For WMo3Te8 (Pmm2), the share of Te replaced by S giving a lattice parameter c of 6.034 Å within 0.040 Å is sought by calculation (rev-vdW-DF2, VASP). The calculations can be done at 0, 25, 75 and 100 % and at no other settings.

The first calculation, at 100 %, yields 5.488 Å. The starting setting was the end of the available range, and its value was too low. The search can move in one direction only. Next: 25 %, giving 5.942 Å. A straight line through the last two runs reaches the target at about 10 %. Nearest available setting 0 %: 6.124 Å. 0 % and 25 % are adjacent settings. The target 6.034 Å lies between their results, but neither is within tolerance. Closest: 0 %, with 6.124 Å. Linear interpolation between the two reaches the target at about 12 %.

Below is a list of each run from first to last.

```
share replaced (%)  c (Å)
100                 5.488
25                  5.942
0                   6.124
```